## A crystal with a given density among crystals that contain rhodium

Task: find which of 12 crystals that contain rhodium has a density of 7.42 g/cm³ within 0.30 g/cm³, calculating the density with TPSS in VASP for one candidate at a time. Already available for all candidates is the mean atomic mass:

| candidate | mean atomic mass (u) |
|---|---|
| NiRh5 (P-6m2) | 95.5 |
| MnRh2Sn (Heusler) | 94.9 |
| PtRh (P4/mmm) | 149.0 |
| Co3Rh3W2 (Amm2) | 106.7 |
| YRh (CsCl type) | 95.9 |
| RhPb (P6/mmm) | 155.1 |
| AlRh (CsCl type) | 64.9 |
| VRh3 (Cu3Au type) | 89.9 |
| Al4Pt3Rh (R3) | 99.5 |
| TaRh2Ir (P4/mmm) | 144.7 |
| AuRh (P4/mmm) | 149.9 |
| Al6Co2RhRu3 (Cm) | 57.2 |

In earlier results for crystals that contain rhodium, mean atomic masses and densities mostly rise together, a higher mean atomic mass going with a higher density. This guides the choice. First: NiRh5, giving 11.90 g/cm³. The result is too high. Al6Co2RhRu3, with the lower mean atomic mass of 57.2 u, follows and gives 7.45 g/cm³. This matches 7.42 g/cm³ within the tolerance, so this crystal is the one looked for.